Which biaxial strain in the (11-20) plane puts the volume per atom of AlGaAsP (R3m) at 21.227 Å³, within 0.030 Å³? Calculations with PBEsol in VASP 6.6.1 settle it. Runs are only available at -1, -0.5, 0, +0.5 and +1 %.

At -0.5 % the result is 21.372 Å³. The value is too high, and since stretching a crystal usually gives it more volume, the next run uses -1 %. It gives 21.226 Å³. That is close enough, so the search stops after two runs.